Using the unnamed code at the PBE level, we search for the pressure at which the volume per atom of Ga4AsP3 (Amm2) equals 20.7 Å³ within 0.1 Å³. Calculations could be carried out only at 0, 1.5, 3 and 6 GPa.

A first calculation is made at 1.5 GPa, giving 21.1 Å³.
The current value is too high. As pressure lowers the volume per atom, the appropriate next setting is 6 GPa, for which the calculation returned 20.1 Å³.
From a linear estimate through the last two points, the target is expected near 3.3 GPa. We therefore run at 3 GPa, the closest available setting, and obtain 20.7 Å³.
This falls within the tolerance, and the search is accordingly concluded.

The following table summarises all runs in the order in which they were performed.

```
pressure (GPa)  volume per atom (Å³)
1.5                             21.1
6                               20.1
3                               20.7
```